### Screening crystals that contain cadmium for a particular bulk modulus

The task is to find, among 12 crystals that contain cadmium, one whose bulk modulus equals 48.67 GPa to within 2.00 GPa. Candidates are calculated one after another with optB88-vdW, using SIESTA 5.4.2.

The following table gives the mean nearest-neighbour distance for every candidate, taken from earlier calculations.

| candidate | structure | mean nearest-neighbour distance (Å) |
|---|---|---|
| CdF2 | fluorite | 2.3643 |
| Zn3CdO4 | Pm-3m | 2.2226 |
| CdS | wurtzite | 2.5656 |
| CdPbPF | P4/nmm | 2.6606 |
| Cd2SnPbP4 | I-4 | 2.5974 |
| Cd2AsI | R3m | 2.6911 |
| CdSnP2 | I-42d | 2.5824 |
| CdHgS2 | P3m1 | 2.5856 |
| CdS | zinc blende | 2.5676 |
| CdTe | zinc blende | 2.8629 |
| Cd3HgSeS3 | P3m1 | 2.5904 |
| CdPbP2 | I-42d | 2.6223 |

Earlier results for crystals that contain cadmium show that those with a larger mean nearest-neighbour distance mostly have a lower bulk modulus, and this guides the choice among the candidates.

Beginning with CdF2, the bulk modulus is found to be 97.76 GPa.

The last result lies above the target, which points to a crystal with a larger mean nearest-neighbour distance. CdSnP2, at 2.5824 Å, produces 56.11 GPa.

The target should lie near a mean nearest-neighbour distance of 2.6214 Å, by a straight line through the last two results. CdPbP2 has 2.6223 Å, the nearest value left. The calculation gives 50.03 GPa.

The result identifies this crystal as the one sought, which concludes the search.